At which share of Pd replaced by Rh does the shear modulus of Pd (fcc) reach 76.01 GPa, within 6.00 GPa? Calculations with PBEsol in Quantum ESPRESSO are used to answer this question. Calculations are available only at the following settings: 0, 25, 50, 75 and 100 %.

A first calculation at 50 % yields 103.55 GPa. Because the value is above the target and its trend is not yet known, the next run is placed at 75 %. It gives 129.03 GPa. A straight line through the previous two results meets the target at approximately 23 %. Running at the nearest available setting, 25 %, gives 78.94 GPa. With this result inside the tolerance, the search is complete after three runs.